The task is to find the biaxial strain in the (010) plane that brings the in-plane stress of Si7Ge3 (R3m) to 1.51 GPa, within 0.30 GPa, with PET-OMAD-S calculations in UPET. No settings other than -1.6, -0.8, +0.8 and +1.6 % were accessible to the calculations.

The first run, at +1.6 %, gives 2.65 GPa. The value so far is too high. Since more stretching needs more tensile stress, the next setting is −0.8 %, which gives −1.32 GPa.

By a linear estimate from the last two runs, the target lies at about +0.91 %. The nearest setting, +0.8 %, yields 1.36 GPa. The result meets the target of 1.51 GPa within the tolerance, so the search stops here.